## Biaxial strain in the (111) plane as a means of fixing the phonon-limited electron mobility at 300 K in the strained plane of SrTe (rock salt)

For SrTe (rock salt), the biaxial strain in the (111) plane is sought that gives a phonon-limited electron mobility at 300 K in the strained plane of 60.36 cm²/(V s), with a tolerance of 0.50 cm²/(V s). All runs use PBEsol in Quantum ESPRESSO. The mobility also draws on other calculations: HSE06 bands from VASP, and GGA electron–phonon couplings from Quantum ESPRESSO. The protocol allows calculations at 0, +1.2, +2.4 and +3.6 % and at no intermediate or further settings.

The first run is made at 0 % and gives 70.92 cm²/(V s). The first run used an end setting of the range and its result was too high, so only settings on one side remain. The next is +1.2 %, which gives 66.97 cm²/(V s). On a linear estimate the target lies at about +3.2 %. Of the settings available, +3.6 % is nearest. It gives 60.52 cm²/(V s). The result agrees with the target of 60.36 cm²/(V s) to within the tolerance, so the search is complete after three runs.

The following table lists the runs in full, in the order in which they were done.

| strain (%) | phonon-limited electron mobility at 300 K in the strained plane (cm²/(V s)) |
|---|---|
| 0 | 70.92 |
| 1.2 | 66.97 |
| 3.6 | 60.52 |